Our target is a density of 8.826 g/cm³ for ZrW3Se8 (Pmm2), with a tolerance of 0.005 g/cm³. The setting we vary is the strain along [001] under uniaxial stress, and each run uses GFN1-xTB in tblite. The workflow can run calculations only at -1, -0.5, 0, +0.5 and +1 %.

The search begins with a run at -0.5 %, which gives 8.854 g/cm³.

So far the result is too high, and stretching a crystal usually lowers its density. The search therefore moves to 0 %, on the side that corrects this, and obtains 8.827 g/cm³. This meets the target within the tolerance, and the search is complete after two runs.